### Choice of biaxial strain in the (001) plane for a target volume per atom of NaBr (rock salt)

We search for the biaxial strain in the (001) plane that brings the volume per atom of NaBr (rock salt) to 26.7 Å³, within 0.1 Å³, using PBEsol calculations in Quantum ESPRESSO. The available settings are limited to 0, +1.5, +3 and +4.5 %.

The first run, at 0 %, gives 26.1 Å³. The current value is too low, and stretching a crystal usually gives it more volume. The search therefore moves to +1.5 %, which yields 26.7 Å³. This is within tolerance of the target, 26.7 Å³, and the search ends after two runs.